Biaxial strain in the (100) plane as a control parameter for the mean nearest-neighbour distance of MgGeP2 (I-42d)

This section describes a search for the biaxial strain in the (100) plane that brings the mean nearest-neighbour distance of MgGeP2 (I-42d) to 2.3619 Å, with a tolerance of 0.0010 Å. All runs use HISS+SOC in the unnamed code. No setting other than -2, -1, 0, +1 and +2 % can be used in a run.

The search is started at 0 %, where 2.3702 Å is found.

The next setting is -1 %, since the value so far is too high and stretching a crystal usually moves its atoms apart. The run with -1 % returns 2.3617 Å.

The search therefore ends, the target of 2.3619 Å having been reached within the tolerance after two runs.

Interpolating between the calculated points, the setting for exactly 2.3619 Å is estimated to be about -0.98 %.